Which of 9 elemental crystals has a Fermi velocity of 13.652 ×10⁵ m/s, within 0.500 ×10⁵ m/s? We calculate the Fermi velocity with PBE+D4 in VASP, one candidate at a time.

The table below lists the volume per atom of each candidate, taken from earlier calculations.

```
candidate,structure,volume per atom (Å³)
La,I4/mmm,35.126
Ca,I4/mmm,40.548
In,I4/mmm,26.080
S,Pm-3m,16.478
Ca,fcc,41.556
Na,bcc,36.319
Sr,bcc,51.822
Al,fcc,15.826
Au,fcc,17.294
```

Earlier results tell us something helpful about elemental crystals: those with a larger volume per atom mostly have a lower Fermi velocity. We let this guide the search.

Our first calculation is for Al, with a result of 14.843 ×10⁵ m/s. Too high. The next candidate should have a larger volume per atom, so we take Au, at 17.294 Å³, and get 13.445 ×10⁵ m/s. The search ends with Au, at 13.445 ×10⁵ m/s. That meets the target, and it needed two runs.